### Which of the crystals that contain titanium has the wanted band gap

The target is a band gap of 1.908 eV, within 0.100 eV. There are 13 crystals that contain titanium to choose from. Each is calculated in turn with LDA+U in SIESTA 5.4.2. The crystal structures were relaxed beforehand with another method, PBEsol.

The candidates and their known mean atomic masses are listed below.

| candidate | structure | mean atomic mass (u) |
|---|---|---|
| TiO2 | P3_221 | 27 |
| Sr2HfTiO6 | I4/m | 50 |
| TiO2 | P2_1/c | 27 |
| MgTiO3 | R-3 | 24 |
| SrTi2B2O7 | R32 | 26 |
| TiPbSeO2 | Pmm2 | 73 |
| Sr2ZrTiO6 | Pmm2 | 41 |
| ZrTi2Pb3O9 | Pmm2 | 64 |
| Ti2SnPb3O9 | Pmm2 | 65 |
| Ba2ZrTiO6 | P4mm | 51 |
| ZrTiO4 | R-3m | 34 |
| BaSrZrTiO6 | Pmm2 | 46 |
| TiSi2O6 | C222 | 22 |

Among crystals that contain titanium, a higher mean atomic mass mostly goes with a smaller band gap. This follows from earlier results and guides the search. The first candidate is ZrTi2Pb3O9. Its band gap comes out at 2.377 eV. This is too high, so the next candidate has a higher mean atomic mass: TiPbSeO2, with 73 u. It gives 0.000 eV. By a linear estimate, the target needs a mean atomic mass of about 66 u. Among the remaining crystals, Ti2SnPb3O9 is closest at 65 u. Its result is 1.915 eV. This crystal meets the target. The search took three runs.